Calculations with vdW-DF-cx in SIESTA 5.4.2 are used to find the pressure at which the lattice parameter c of CaInH2N (P-6m2) is 8.1094 Å, within 0.0500 Å. The set of settings at which runs are possible is limited to 0, 1, 2 and 3 GPa.

A first calculation at 0 GPa gives 9.1671 Å. The current value is too high. It is known that pressure usually shortens the lattice parameters. The search therefore moves to 1 GPa, which yields 8.6138 Å. The straight line through the two most recent results meets the target at roughly 1.9 GPa. At 2 GPa, the nearest setting that can be used, the calculation gives 8.3256 Å. A linear estimate from the last two runs gives about 2.8 GPa. Since 3 GPa is the nearest available setting, it is used next, yielding 8.1235 Å. The result is within the tolerance, so the search is complete after four runs.